**Which biaxial strain in the (0001) plane gives LaGa2 (P6/mmm) the density I wanted**

The question is at which biaxial strain in the (0001) plane the density of LaGa2 (P6/mmm) reaches 6.568 g/cm³, within 0.010 g/cm³. I answered it with PBEsol calculations in GPAW. Runs are only possible at -1.5, -0.75, 0, +0.75 and +1.5 %, so I'll stick to those.

I started at -0.75 % and got 6.684 g/cm³. The result so far is too high, and stretching a crystal usually lowers its density. That points to 0 %, and the run there gave 6.622 g/cm³. The straight line through the last two results hits the target around +0.65 %. The closest setting is +0.75 %, and that gives 6.563 g/cm³. That falls inside the tolerance, and the search took three runs in total.

To sum up, here is each run in the sequence I carried them out:

| strain (%) | density (g/cm³) |
|---|---|
| -0.75 | 6.684 |
| 0 | 6.622 |
| 0.75 | 6.563 |